Which of these 14 films with (100) faces reaches an electron affinity of 1.53 eV? A miss of up to 0.07 eV is allowed. We compute the electron affinity of one candidate after another, using PBEsol in GPAW. From earlier calculations we have the band gap of all candidates. The table lists them.

| candidate | crystal structure | film | band gap (eV) |
|---|---|---|---|
| HfTiO4(100) | Pmn2_1 | 3.9 Å | 4.31 |
| LaBiSe2O(100) | P4/nmm | 8.2 Å | 0.74 |
| MgZn4S5(100) | I-4 | 4.3 Å | 2.16 |
| SrHBr(100) | P4/nmm | 6.3 Å | 3.61 |
| SiGe3(100) | C2/m | 13.0 Å, H-capped | 0.65 |
| Ge(100) | P4_32_12 | 5.9 Å, H-capped | 1.25 |
| In3As2N(100) | Imm2 | 8.1 Å | 0.76 |
| Pb4TeSe2S(100) | C2/m | 21.3 Å | 0.49 |
| PtF4(100) | Fdd2 | 13.9 Å | 0.94 |
| Al5As3P2(100) | Imm2 | 4.0 Å | 2.01 |
| ScInO3(100) | C2/m | 11.5 Å | 2.06 |
| ZnCdHgTe3(100) | Imm2 | 4.5 Å | 1.63 |
| BPS4(100) | I-4 | 7.9 Å | 2.08 |
| MgPbO2(100) | P4/nmm | 4.0 Å | 1.87 |

Among films with (100) faces, a larger band gap mostly goes with a smaller electron affinity. We use this to choose the next candidate. The first candidate is Pb4TeSe2S(100). Its electron affinity comes out at 4.59 eV. The result is above the target. We move to SrHBr(100), with a larger band gap of 3.61 eV. Its result is 1.51 eV. This is the crystal we were looking for.